## Finding the biaxial strain in the (11-20) plane that gives Zr3PtS8 (R-3m) a set mean nearest-neighbour distance

The task is to set the biaxial strain in the (11-20) plane so that the mean nearest-neighbour distance of Zr3PtS8 (R-3m) is 2.4932 Å, give or take 0.0005 Å. We use PET-OMat-S calculations in UPET 0.3.1. Only the following settings are possible for the runs: -3, -2, -1 and 0 %.

We begin with a run at -2 %. It gives 2.4899 Å. The result was too low, so the setting had to change. From physics, stretching a crystal usually moves its atoms apart. This points to 0 %, which gave 2.4959 Å. A linear estimate from the last two runs gives about -0.9 %. The closest setting we have is -1 %. The run there gives 2.4929 Å. This is within the tolerance, and the search is finished.